This search targets a c-axis lattice thermal conductivity at 300 K of 439 W/(m K), within 10 W/(m K), among 8 crystals with the wurtzite structure. Each candidate is calculated separately with PET-OMat-S+D3(BJ) in UPET 0.3.1.

Known values of mean atomic mass for the candidates are as follows.

| candidate | mean atomic mass (u) |
|---|---|
| GaP | 50.35 |
| BP | 20.89 |
| GaAs | 72.32 |
| SiC | 20.05 |
| ZnO | 40.69 |
| InN | 64.41 |
| CdS | 72.23 |
| MgSe | 51.64 |

For crystals with the wurtzite structure, a lower c-axis lattice thermal conductivity at 300 K has mostly been found together with a higher mean atomic mass, and the selection relies on this. Starting with GaAs, we obtain a c-axis lattice thermal conductivity at 300 K of 32 W/(m K). To raise the result, the search moves to a lower mean atomic mass with SiC (20.05 u), which gives 441 W/(m K). This crystal meets the target of 439 W/(m K) within the tolerance, so the search stops here.